For In6Au2Sn (P-3m1), the biaxial strain in the (0001) plane is sought that brings the density to 8.480 g/cm³, within 0.030 g/cm³, using PBEsol calculations in VASP 6.6.1. The accessible settings are limited to -2.4, -1.2, 0, +1.2 and +2.4 %.

Starting at -1.2 %, the value is 8.880 g/cm³.

It is known that stretching a crystal usually lowers its density. The value so far is too high, so the search continues with +1.2 %, which yields 8.627 g/cm³.

By a linear estimate the target lies at about +2.6 %. The run at +2.4 %, the nearest setting, gives 8.501 g/cm³.

This is within the tolerance, so the search ends.